Matching a target work function among films that contain sulfur

Among 12 films that contain sulfur, a crystal with a work function of 3.618 eV, within 0.070 eV, was sought. Candidates were calculated one after another with PBEsol in VASP 6.6.1. Earlier calculations had already given the mean nearest-neighbour distance of every candidate. These values were as follows.

| candidate | crystal structure | film | mean nearest-neighbour distance (Å) |
|---|---|---|---|
| TiS(10-10) | NiAs type | 8.3 Å | 2.38 |
| NiS(001) | rock salt | 18.6 Å | 2.20 |
| TiNbS4(100) | Cmmm | 12.5 Å | 2.36 |
| PdSeS(001) | P2_1/c | 11.1 Å | 2.27 |
| Ir5S2O8(100) | – | 11 Å, S at the surface | 1.99 |
| Ba2EuS3(001) | – | 9 Å, Ba at the surface | 2.84 |
| Bi2SO2(100) | I4/mmm | 5.7 Å | 2.36 |
| PbSnS2(110) | P4/mmm | 14.6 Å | 2.76 |
| RbSmS2(11-20) | R-3m | 6.2 Å | 2.83 |
| Co3Te4S2(010) | – | 9 Å, S at the surface | 2.37 |
| CdS(110) | rock salt | 5.7 Å | 2.66 |
| ReTeS(001) | F-43m | 5.0 Å | 2.44 |

Earlier results for films that contain sulfur had shown that those with a larger mean nearest-neighbour distance mostly had a smaller work function. This guided the choice of candidates.

The first candidate, Ir5S2O8(100), gave a work function of 5.348 eV. Since the value was above the target, the search moved to a larger mean nearest-neighbour distance with ReTeS(001), at 2.44 Å, which gave 4.799 eV. This was too high, so a crystal with a larger mean nearest-neighbour distance came next: PbSnS2(110), with 2.76 Å. It gave 3.664 eV. This was the crystal that had been looked for, and the search ended.